Tuning the maximum zone-centre phonon frequency without LO shift of ScInN2 (P-3m1) through the strain along [0001] under uniaxial stress

My goal was a maximum zone-centre phonon frequency without LO shift of 602.83 cm⁻¹ for ScInN2 (P-3m1), within 0.70 cm⁻¹, by adjusting the strain along [0001] under uniaxial stress. I did the calculations in VASP 6.6.1 at the PBE level. I can't choose the setting freely. The runs can be done at -2.4, -1.2, 0, +1.2 and +2.4 % and at no other values.

My first run, at 0 %, gave 606.72 cm⁻¹. The value was above the target. Since a single run doesn't show the direction, I made a second one at −2.4 %, which gave 612.56 cm⁻¹.

A linear estimate from the two latest runs gives about +1.6 %. The nearest available setting is +1.2 %, and there the result was 602.69 cm⁻¹. This meets the target of 602.83 cm⁻¹ within the tolerance, and I ended the search after three runs.